To find the crystal among 9 crystals of space group R-3 whose Young's modulus is 93.47 GPa, within 7.00 GPa, the candidates were calculated one by one with UPET 0.3.1 at the PET-OMat-S level.

For each of the candidates, the volume per atom had already been calculated previously, and the values are listed below.

\begin{tabular}{lr}
\hline
candidate & volume per atom (Å³) \\
\hline
Li2TaPO6 & 9.12 \\
Li2TaSbO6 & 10.80 \\
MgMnC2O6 & 10.19 \\
Li2IrMoO6 & 10.27 \\
Li2NbBiO6 & 11.73 \\
ZnSiO3 & 9.34 \\
Li2TaAsO6 & 9.89 \\
MgGeO3 & 10.10 \\
KV2SbO8 & 16.82 \\
\hline
\end{tabular}

For crystals of space group R-3, earlier results indicate that a larger volume per atom usually goes together with a lower Young's modulus. This helped in deciding which candidate to try.

1. Starting with Li2TaSbO6, the Young's modulus comes out as 245.11 GPa.
2. The result is too high, which points to a larger volume per atom. The next candidate is therefore KV2SbO8, with a volume per atom of 16.82 Å³, and it gives 51.09 GPa.
3. The result is too low, which points to a smaller volume per atom. The next candidate is therefore Li2NbBiO6, with a volume per atom of 11.73 Å³, and it gives 175.64 GPa.

Because none of the untried candidates has a volume per atom between 11.73 Å³ and 16.82 Å³, which is where the results and the search rule place the wanted crystal, we stopped after three runs. The closest value belonged to KV2SbO8, namely 51.09 GPa.